## Finding the biaxial strain in the (0001) plane that gives In2SeS (P-6m2) the wanted density

For In2SeS (P-6m2) we search for the biaxial strain in the (0001) plane that gives a density of 5.112 g/cm³ within 0.010 g/cm³. Each run is an r2SCAN+D3(BJ) calculation in VASP 6.6.1. The setup allows runs at -1, 0, +1 and +2 % and at nothing in between.

Starting point: 0 %, which gives 5.042 g/cm³.

Our last value was too low, and since stretching a crystal usually lowers its density, we know where to look next. The run at -1 % gives 5.110 g/cm³. The result lies within the tolerance, and we stop the search at this point.